Matching a required maximum zone-centre phonon frequency without LO shift among crystals of space group P3m1 that contain nitrogen

A maximum zone-centre phonon frequency without LO shift of 693.61 cm⁻¹, within 20.00 cm⁻¹, is the target for a search among 14 crystals of space group P3m1 that contain nitrogen. The calculations use PET-OMat-S in UPET, one candidate after another. Each candidate's mean nearest-neighbour distance, as found in earlier calculations, appears in the table below.

```
candidate   mean nearest-neighbour distance (Å)
ZrTiRuN3                                 2.1349
Zr2NbCN2                                 2.2596
EuSiN2                                   1.8914
YGa3N4                                   2.0038
Ti2MoCN2                                 2.1170
AlGa2B3N6                                1.6868
Al3InN4                                  1.9252
In2PN                                    2.2991
Ta3VN2                                   2.1332
HfNbAlN3                                 2.1314
ZrTi3Nb2N6                               2.1665
Y3Sc2BN6                                 2.2673
Al4InPN6                                 1.8999
NbMoCN                                   2.2059
```

The search is guided by a trend seen in earlier results for crystals of space group P3m1 that contain nitrogen: where the mean nearest-neighbour distance is larger, the maximum zone-centre phonon frequency without LO shift is mostly lower.

First comes Y3Sc2BN6. Its maximum zone-centre phonon frequency without LO shift is 646.01 cm⁻¹.

The result is too low. A crystal with a smaller mean nearest-neighbour distance follows, NbMoCN at 2.2059 Å, and gives 584.45 cm⁻¹.

For NbMoCN, the result moved the wrong way. The mean nearest-neighbour distance is therefore not the only guide. Since the value lies below the target, HfNbAlN3 is chosen next for its smaller mean nearest-neighbour distance of 2.1314 Å. It yields 651.83 cm⁻¹.

A straight line through the two latest results gives about 2.0852 Å for the mean nearest-neighbour distance. The nearest candidate left, Ti2MoCN2 at 2.1170 Å, gives 644.31 cm⁻¹.

The result for Ti2MoCN2 moved away from the target, against the rule of thumb, so the mean nearest-neighbour distance is not all that counts. Since the value lies below the target, YGa3N4 is chosen next for its smaller mean nearest-neighbour distance of 2.0038 Å. It yields 689.58 cm⁻¹.

YGa3N4 meets the target with 689.58 cm⁻¹, after five runs.